# How the biaxial strain in the (001) plane can be chosen to give Al3Cu4PtRu4 (Cm) a set in-plane stress

Our aim is to find the biaxial strain in the (001) plane at which Al3Cu4PtRu4 (Cm) has an in-plane stress of -2.7 GPa, within 0.4 GPa. To this end we carry out a series of MACE-MPA-0 calculations in MACE 0.3.16. The only settings at which we can run the calculation are -2, -1, +1 and +2 %.

The search opens with a run at +1 %, which gives 2.0 GPa. We know that more stretching needs more tensile stress. With the current value too high, this points us toward -1 %, and the run there gives -2.9 GPa. That falls within the tolerance, so no further runs are needed, and the search is complete after two runs.